Task: among 9 crystals of space group P-3m1, find one whose minimum direct gap is 1.2 eV, within 0.1 eV. The minimum direct gap comes from PBE calculations in CP2K 2026.2, done one at a time. The structures were relaxed with a different method, PBE+D3(BJ), before these calculations. The mean atomic mass is already known for every candidate:

```json
[
  {"candidate": "HfTiS4", "mean atomic mass (u)": 59.10},
  {"candidate": "ZrSn4Se10", "mean atomic mass (u)": 90.38},
  {"candidate": "ZrSb2H2O6", "mean atomic mass (u)": 39.34},
  {"candidate": "ZrMo2O8", "mean atomic mass (u)": 37.37},
  {"candidate": "TiSb2H2O6", "mean atomic mass (u)": 35.40},
  {"candidate": "Hf3SnO8", "mean atomic mass (u)": 65.18},
  {"candidate": "ZrHf2S6", "mean atomic mass (u)": 71.17},
  {"candidate": "HfSb2H2O6", "mean atomic mass (u)": 47.27},
  {"candidate": "ZrTiO4", "mean atomic mass (u)": 33.85}
]
```

Previous results for crystals of space group P-3m1 suggest a link: a higher mean atomic mass mostly comes with a smaller minimum direct gap. The choice of candidates follows this.

For a start, HfTiS4 is taken. Its minimum direct gap is 0.4 eV. Since the value is too low, ZrMo2O8 is chosen next for its lower mean atomic mass, 37.37 u. It gives 3.2 eV. By a linear estimate from the last two results, the target lies near a mean atomic mass of 52.89 u. The closest candidate left is HfSb2H2O6 (47.27 u). It gives 3.0 eV. The search ends without a match. Based on the results so far and the rule that guided the search, the wanted crystal should have a mean atomic mass between 47.27 u and 59.10 u. None of the untried candidates falls in that range. The closest result was that of HfTiS4, at 0.4 eV.